Calculations with PBEsol in VASP are used to find out at which strain along [010] under uniaxial stress the transverse strain of Al2In2P3N (Pmm2) equals -0.39 %, to within 0.09 %. Only the settings -3, -1.5, +1.5 and +3 % can be computed.

The search starts at -1.5 %, where the result is 0.44 %. The current result is too high. Since a crystal that is stretched in one direction usually shrinks across it, the next setting is chosen on the side that corrects this, which is +1.5 %. It gives -0.45 %. That is close enough to the target of -0.39 %, and the search stops after two runs.